The aim is to identify the strain along [1-100] under uniaxial stress for which the volume per atom of Sn4SeS7 (R3m) equals 24.878 Å³ to within 0.020 Å³. This is addressed by calculations with VASP at the PBE level. The settings accessible to the calculations are restricted to -0.75, 0, +0.75 and +1.5 %.

The search is started at -0.75 %, which yields 24.777 Å³. It is known that stretching a crystal usually gives it more volume. With the value so far too low, 0 % was therefore calculated next, giving 24.881 Å³. Since the deviation from 24.878 Å³ is within the tolerance, this setting was accepted and the search was terminated after two runs.